The search looks among 12 crystals that contain manganese for one with a density of 6.9 g/cm³, within 0.2 g/cm³. Candidates are calculated one by one with PBEsol in the unnamed code.

The mean atomic mass is already known for each candidate:

| candidate | mean atomic mass (u) |
|---|---|
| Mn2NiS4 (C2/m) | 42.4 |
| Y2Mn2AlSb (Amm2) | 72.7 |
| MnReGe2 (P2_1) | 96.6 |
| HfMnN2 (P3m1) | 65.4 |
| Mn4Si3Ge (R3) | 47.1 |
| Mn3Ni2Si (Fd-3m) | 51.7 |
| Cs3Mn2CrF12 (Amm2) | 43.8 |
| MnAg2N2 (P-3m1) | 59.7 |
| HfTi3Mn4 (Fmmm) | 67.7 |
| LiMnPd2 (Heusler) | 68.7 |
| MnNi2Ge (Heusler) | 61.2 |
| VMnO3 (R3c) | 30.8 |

For crystals that contain manganese, earlier results link the mean atomic mass to the density: where the mean atomic mass is higher, the density is mostly higher. The choice of candidates follows this. The first candidate is HfMnN2, with a density of 10.1 g/cm³. Since the value is above the target, Mn2NiS4 is chosen for its lower mean atomic mass of 42.4 u. Its result is 5.3 g/cm³. A straight line through the last two results puts the target at a mean atomic mass of about 50.1 u. Mn3Ni2Si comes nearest among those left, at 51.7 u, and gives 7.1 g/cm³. The crystal matches the target of 6.9 g/cm³. The search ends after three runs.